## Finding the biaxial strain in the (010) plane that gives Ta3Al5 (Pmmm) its target volume per atom

At which biaxial strain in the (010) plane does the volume per atom of Ta3Al5 (Pmmm) hit 16.50 Å³, within 0.03 Å³? We find out by running r2SCAN calculations in VASP 6.6.1. For this study, runs are limited to -1.2, 0, +1.2 and +2.4 %, with nothing in between.

At 0 %, the first result is 16.10 Å³. So far the result is too low. We know that stretching a crystal usually gives it more volume, so that points to +2.4 % as the next setting. It gives 16.49 Å³. This one is within tolerance. +2.4 % gives 16.49 Å³ against a target of 16.50 Å³, found in two runs.